The aim is to find the share of C replaced by Si at which the mean nearest-neighbour distance of C (diamond) comes to 1.52 Å, within 0.04 Å, using MEAM calculations in LAMMPS. The accessible settings are limited to 0, 62.5, 75 and 100 %, and no intermediate values can be run.

The first run, at 75 %, gives 2.10 Å. Too high so far. With only one run the direction is unknown, so 62.5 % is tried next and gives 2.00 Å. Using a straight line through the last two runs, the estimate is about 3 %. The nearest setting, 0 %, yields 1.54 Å. This is within the tolerance of the target, and the search ends.